# A survey of crystals that contain calcium for a chosen shear modulus

To find which of 14 crystals that contain calcium reaches a shear modulus of 51 GPa within 3 GPa, the candidates are calculated one after another with MACE at the MACE-MPA-0+D3(BJ) level.

Previous calculations have established the formation energy for each candidate, and the table that follows gathers these results.

```
candidate          structure  formation energy (eV/atom)
CaMg2I6                 C2/m                      -1.589
SrCaHf2O6               Cmmm                      -3.608
SrCaO4                  C2/m                      -2.186
Ca6SiGeO2              Fm-3m                      -1.680
BaCaSn2O6             P4/mmm                      -2.408
SrCaSn2O6              Fm-3m                      -2.408
CaSn3Se4               Pm-3m                      -0.904
BaCaSb4O12             P-31m                      -2.167
CaLiSiHO4               P2_1                      -2.705
Ca3Ag3AsP2               P-6                      -0.806
CaTiO3      cubic perovskite                      -3.317
SrCa3O4                 C2/m                      -3.159
CaZn3O4                 Amm2                      -1.890
CaSn3Se2S2            P4/mmm                      -0.929
```

Among crystals that contain calcium, earlier results indicate that a higher formation energy mostly goes together with a lower shear modulus, which served as a guide in selecting the next candidate.

CaTiO3 is taken as the first candidate and yields 104 GPa.

The value lies above the target, which points to a candidate whose formation energy is higher. For CaZn3O4, with -1.890 eV/atom, the result is 23 GPa.

Too low a result leads next to CaLiSiHO4, whose formation energy of -2.705 eV/atom is lower, and the calculation gives 52 GPa.

As this result meets the target within the tolerance, this crystal is the one being looked for, and the search was complete after three runs.